Calculations with PBE+D3(BJ), carried out in VASP for one candidate after another, are used to find which of 14 sheets that contain sulfur has an interlayer binding energy of 0.4157 J/m² within 0.0100 J/m².

The table that follows lists the layer spacing of each candidate, taken from earlier calculations.

\begin{tabular}{lrr}
\hline
candidate & form & layer spacing (Å) \\
\hline
Ta2SiS2 & parallel, S over Ta & 8.738 \\
Ga2SeS & parallel, S over Se & 8.447 \\
SiSeS & parallel, Se over S & 6.499 \\
HfTeS & parallel, S over S & 6.268 \\
SnS2 & turned 180°, S over Sn & 5.856 \\
ScInTe2S & turned 180°, S over a deeper Te & 9.355 \\
NbS2 & parallel, S over a deeper S & 5.763 \\
MoSeS & parallel, Se over a hollow & 6.165 \\
SnSeS & turned 180°, S over S & 5.990 \\
VS2 & parallel, S over a deeper S & 5.634 \\
GaS & parallel, S over Ga & 7.702 \\
WS2 & turned 180°, S over W & 6.084 \\
NbSeS & parallel, Se over Nb & 6.124 \\
MoS2 & turned 180°, S over Mo & 6.062 \\
\hline
\end{tabular}

Within sheets that contain sulfur, earlier results show the interlayer binding energy mostly falling as the layer spacing rises, so that a larger layer spacing points to a lower interlayer binding energy. This guides the selection.

For VS2, the first candidate, the calculation gives 0.5981 J/m². Above the target as it is, this result calls for a crystal with a larger layer spacing. The choice falls on SiSeS, with 6.499 Å, which gives 0.2365 J/m². A linear estimate from the two latest results places the target near a layer spacing of 6.070 Å. Among the remaining candidates, MoS2 (6.062 Å) is closest, and its result is 0.5015 J/m². According to a straight line through the two most recent results, the target corresponds to a layer spacing of about 6.203 Å. Of the crystals not yet calculated, MoSeS, with 6.165 Å, lies nearest, and it gives 0.5304 J/m². The result for MoSeS moved away from the target, against the rule of thumb, so the layer spacing is evidently not all that counts. The search therefore continues. With the last value too high, HfTeS is taken next, as its layer spacing (6.268 Å) is larger. The calculation yields 0.4137 J/m². That matches the target of 0.4157 J/m² within the tolerance, so this is the crystal that was looked for.